### The volume per atom of Ga4GeO8 (C2/m) as a function of pressure: locating the target

For Ga4GeO8 (C2/m), we are looking for the pressure that gives a volume per atom of 10.053 Å³ within 0.040 Å³. Each run is a PET-MAD-S 1.6 calculation in UPET. Runs are only possible at 0, 3, 6 and 12 GPa.

We started at 3 GPa and got 10.670 Å³. Our current value is too high, and pressure lowers the volume per atom. That tells us which side to search, so the next setting was 6 GPa, giving 10.416 Å³. A straight line through the last two runs reaches the target at about 10.3 GPa. The nearest setting we can use is 12 GPa, which gives 10.033 Å³. With that inside the tolerance, we can stop. The search used three runs altogether.